This workflow looks for the strain along [001] under uniaxial stress that brings the uniaxial stress of VSi (Amm2) to -0.76 GPa, with a tolerance of 0.10 GPa. The calculations use PBE in GPAW 26.7.0. No run can be made at settings other than -1, -0.5, +0.5 and +1 %.

The starting point is +0.5 %, and the result there is 0.51 GPa. A result that is too high can be corrected with a known relation, namely that more stretching needs more tensile stress. Following it, the search continues at -1 %, which gives -1.45 GPa. A linear estimate from the last two results places the target near -0.47 %. The next run is therefore at -0.5 %, the closest setting available, and it gives -0.71 GPa. With this result inside the tolerance, the workflow stops, having used three runs in total.